The in-plane stress of VC (rock salt) is to be brought to -4.1 GPa, within 0.7 GPa. The required biaxial strain in the (001) plane is found by runs with GFN1-xTB, done in tblite 0.8.0. Calculations can be carried out at -1.6, -0.8, +0.8 and +1.6 %, and at no other settings.

The search is started at +1.6 %. The result is 6.8 GPa. +0.8 % is chosen next. The reason is that the current value is too high and more stretching needs more tensile stress. The run at +0.8 % gives 3.5 GPa. A straight line through the last two results points to about -1.04 %. The closest available setting, -0.8 %, gives -3.8 GPa. The result is close enough to -4.1 GPa, and the search is complete.